A crystal with the wanted lattice parameter c among crystals of space group P4_2nm that contain fluorine

Among 10 crystals of space group P4_2nm that contain fluorine, I looked for one with a lattice parameter c of 9.41 Å, within 0.02 Å, calculating one at a time with PBE+U in VASP. Here are the known values of the mean atomic mass for all the candidates.

| candidate | mean atomic mass (u) |
|---|---|
| LiZnCoF6 | 27.2 |
| LiCo2F6 | 26.5 |
| VNiAuF6 | 46.7 |
| NaNi2F6 | 28.3 |
| NaVMnF6 | 27.0 |
| LiCoRhF6 | 31.4 |
| LiMnCuF6 | 26.6 |
| CrCoCuF6 | 32.1 |
| CoAgRhF6 | 42.6 |
| LiMnPdF6 | 31.4 |

Among crystals of space group P4_2nm that contain fluorine, a higher mean atomic mass has mostly gone with a larger lattice parameter c in earlier results. That steered which candidate I picked next.

1. LiZnCoF6 came first and gave 9.32 Å.
2. Too low, so I picked NaNi2F6, whose mean atomic mass of 28.3 u is higher. Its result was 9.41 Å.

That puts it within the tolerance, so I stopped the search with this crystal.